Among 10 crystals of space group I-4, the one sought has a density of 5.357 g/cm³, allowing 0.100 g/cm³. Its density is obtained candidate by candidate with r2SCAN in the unnamed code.

The mean atomic mass of each candidate is already known:

| candidate | mean atomic mass (u) |
|---|---|
| HfGe5N8 | 46.69 |
| MgCdPb2N4 | 75.89 |
| NaGaSnS4 | 48.52 |
| AgSiBO4 | 30.11 |
| AlAgSiTe4 | 96.19 |
| AlAgSiS4 | 41.60 |
| ZnCuAgSiS4 | 49.14 |
| Lu4GeSnTe2 | 143.30 |
| CsAs4F13 | 37.75 |
| Li2GaInS4 | 40.83 |

Among crystals of space group I-4, a higher mean atomic mass has mostly gone with a higher density in earlier results, and the search uses this to choose.

For Li2GaInS4, the first candidate, the calculation gives 3.170 g/cm³.

Since the result falls short of the target, AlAgSiTe4 follows, its mean atomic mass being higher at 96.19 u. The result is 5.129 g/cm³.

With the result too low, Lu4GeSnTe2 is chosen for its higher mean atomic mass of 143.30 u. It returns 6.359 g/cm³.

After three runs, the search ends without a match. The guiding rule and the values obtained place the mean atomic mass of the wanted crystal between 96.19 u and 143.30 u, yet no candidate left untried has a value in this interval. Closest was AlAgSiTe4, with 5.129 g/cm³.